Finding a crystal with a given maximum zone-centre phonon frequency without LO shift among crystals of space group Fmmm

Task: among 12 crystals of space group Fmmm, find one whose maximum zone-centre phonon frequency without LO shift is 537.0 cm⁻¹, within 20.0 cm⁻¹. Candidates are computed one after another. We use PET-OMat-S in UPET. From earlier calculations we have the following mean nearest-neighbour distances.

| candidate | mean nearest-neighbour distance (Å) |
|---|---|
| NbMnB | 2.32 |
| Fe2Ru | 2.48 |
| TaNb4 | 2.85 |
| Mn7FeNi8 | 2.50 |
| Mn2Fe3Pd7 | 2.68 |
| Ta6W | 2.82 |
| W4Mo3 | 2.75 |
| W2MoSi6 | 2.61 |
| InTlAsI | 2.99 |
| InTlAsCl | 2.85 |
| InTlAsBr | 2.91 |
| Fe3Ni2 | 2.44 |

For crystals of space group Fmmm, mean nearest-neighbour distances and maximum zone-centre phonon frequencies without LO shift mostly move in opposite directions in earlier results. So a larger mean nearest-neighbour distance points to a lower maximum zone-centre phonon frequency without LO shift. The choice follows this rule.

We start with Ta6W. The result is 161.2 cm⁻¹. The result lies below the target. So we move to a smaller mean nearest-neighbour distance. NbMnB, with 2.32 Å, gives 651.3 cm⁻¹. Draw a straight line through the last two points. It meets the target near a mean nearest-neighbour distance of 2.44 Å. Fe3Ni2 is closest, at 2.44 Å, and yields 302.0 cm⁻¹. Result: no crystal found. According to the rule that guided the search, the mean nearest-neighbour distance should fall between 2.32 Å and 2.44 Å. The untried candidates all lie outside this range. The nearest value came from NbMnB, with 651.3 cm⁻¹. In total, three runs were made.